I looked among 14 crystals of four elements for a mean nearest-neighbour distance of 2.064 Å, within 0.030 Å. The mean nearest-neighbour distance was calculated for one candidate after another, with PBE in VASP. The mean atomic mass of each candidate is already known and is listed below.

```
candidate	structure	mean atomic mass (u)
Fe3NiAg2Pt6	C2/m	134.37
TaSi3SnC3	Pmm2	52.49
CdNiAg3Se4	P-43m	90.07
Hf4TiCN4	R3m	82.99
KTaBi2O6	P4mm	73.40
OsMoTe2Se2	P2/m	116.55
YSc4Al2N7	I4mm	30.05
RbTiSeO	Pmm2	57.08
CaZnPI	R3m	65.83
LuAlIn2O6	P4/mmm	52.76
FeNi4GeO8	F-43m	35.09
Mn2CoNi12Pt	I4/mmm	66.76
Be2CdHgS4	P3m1	57.41
TiTaAl2Ru4	P4/mmm	85.88
```

Among crystals of four elements, earlier results show that those with a higher mean atomic mass mostly have a larger mean nearest-neighbour distance. I used this to guide the choice. My first calculation was for KTaBi2O6. The result is 2.200 Å. Too high, so I looked for a lower mean atomic mass and took Be2CdHgS4 (57.41 u). The result is 2.219 Å. The result for Be2CdHgS4 moved away from the target, against the rule of thumb, so the mean atomic mass is not all that counts. I continue the search. Since the result is too high, the next candidate has a lower mean atomic mass. I chose FeNi4GeO8 (35.09 u), which gives 1.903 Å. The linear estimate from the last two results is a mean atomic mass of about 46.46 u. Among the remaining crystals, TaSi3SnC3 with 52.49 u is nearest, and its result is 2.021 Å. A straight line through the last two results puts the target at a mean atomic mass of about 58.83 u. Of the remaining candidates, RbTiSeO comes nearest, at 57.08 u. It gives 2.309 Å. That is too high, so I turned next to a crystal with a lower mean atomic mass: LuAlIn2O6, whose mean atomic mass is 52.76 u. It gives 2.068 Å. I stopped at LuAlIn2O6, which gives 2.068 Å and so meets the target.